**Searching among crystals that contain aluminium for a crystal with a set Young's modulus**

Goal: one of 11 crystals that contain aluminium with a Young's modulus of 101.54 GPa, within 8.00 GPa. Candidates are calculated singly with PET-MAD-S 1.6 in UPET. The formation energy of each candidate is known from earlier calculations and is listed below.

| candidate | formation energy (eV/atom) |
|---|---|
| Al2GaInSb4 (P1) | -0.2399 |
| Al2B4AsP5 (Pmm2) | -0.3052 |
| AlAgTe2 (R-3m) | -0.2989 |
| Al3Ga3AsP5 (Pmm2) | -0.6077 |
| AlGa4P4N (Cm) | -0.5169 |
| Al2GaInSb4 (Amm2) | -0.2331 |
| Sc3AlGa2N6 (C2/m) | -1.3816 |
| Ti2AlRu (P3m1) | -0.2413 |
| GaAlAs2 (R3m) | -0.5297 |
| ScAl4Ga3N8 (Pm) | -1.2822 |
| Al3GaSbAs2P (Amm2) | -0.4866 |

The choice follows what earlier results show for crystals that contain aluminium, namely that the Young's modulus tends to fall as the formation energy rises.

For AlAgTe2, the first candidate, the Young's modulus comes out as 63.63 GPa.

Too low, so I move to a lower formation energy and pick Al3GaSbAs2P (-0.4866 eV/atom). The result is 93.68 GPa.

The result lies within the tolerance, so this crystal is the one sought.